Looking for the strain along [0001] under uniaxial stress that gives ZrNi6Si6 (P6/mmm) a mean nearest-neighbour distance of 2.3825 Å (within 0.0020 Å). Using PET-OMat-S in UPET. We can compute at -0.75, 0, +0.75 and +1.5 % and at no other settings.

At +0.75 % the value is 2.4004 Å. The result is too high. From physics, stretching a crystal usually moves its atoms apart. So the search goes to -0.75 %. It gives 2.3782 Å. Bracketed between -0.75 % and +0.75 %. At 0 %: 2.3897 Å. Target 2.3825 Å sits between -0.75 % and 0 %. No available setting in between. Neither result is within the tolerance. Closest: -0.75 %, 2.3782 Å. Straight-line estimate for the target: about -0.47 %.